Which of 15 crystals that contain strontium has a shear modulus of 72.2 GPa, within 3.0 GPa? I calculated the shear modulus for one candidate at a time, using PBEsol in VASP. Below is the formation energy of each candidate, taken from earlier calculations.

| candidate | structure | formation energy (eV/atom) |
|---|---|---|
| BaSrHfSnO6 | P4/nmm | -2.9016 |
| SrCa3O4 | R-3m | -2.9899 |
| K2SrNb2O7 | I4/mmm | -2.7486 |
| BaSr2Cl6 | P-6 | -2.5696 |
| SrHf2PbO6 | P4/mmm | -3.0532 |
| SrZnCuGe2 | I-4m2 | -0.4135 |
| BaSr3Li4P4 | C2/m | -0.9840 |
| K5Sr2Bi3 | I4/mmm | -0.5490 |
| Sr2PtSeO6 | C2/m | -1.6500 |
| Sr2ZrPbO6 | Fm-3m | -2.5477 |
| SrZnNF | P4/nmm | -1.6123 |
| Sr4TeO3 | Pm-3m | -1.9658 |
| SrCaMg4Sb4 | C2/m | -0.7336 |
| Sr2CaSe3 | P-3m1 | -2.0540 |
| Ba2SrAl3Si3H3 | R3 | -0.4837 |

Among crystals that contain strontium, a higher formation energy has mostly gone with a lower shear modulus in earlier results. That guided the choice here. For SrHf2PbO6, the first candidate, the result is 98.5 GPa. That is too high, so the next candidate has a higher formation energy: Sr2CaSe3, at -2.0540 eV/atom. It gives 30.5 GPa. The last two results give a linear estimate of about -2.6667 eV/atom for the formation energy. Among the remaining candidates, K2SrNb2O7 is nearest at -2.7486 eV/atom. It gives 58.0 GPa. Too low. I moved to a lower formation energy with SrCa3O4 (-2.9899 eV/atom), which gives 73.7 GPa. That meets the target of 72.2 GPa, and the search stops after four runs.